At which biaxial strain in its plane does the film height of Ti3SnSe8 (single layer) come to 3.09 Å, within 0.01 Å? Calculations with PBEsol in VASP are used to answer this. Calculations are available only at the following settings: -2, -1, 0, +1 and +2 %.

Starting at 0 %, the result is 3.12 Å. Too high so far. To find out which way to move, a second run is made at −2 %, and it yields 3.19 Å.

The last two runs, joined by a straight line, point to about +0.9 %. The nearest setting that can be used is +1 %, giving 3.09 Å. This value is acceptable, being within the tolerance, and the search concludes with three runs in all.

Below, the runs set out above are listed in full, in the order in which they were made.

```
strain (%)  height (Å)
0                 3.12
−2                3.19
1                 3.09
```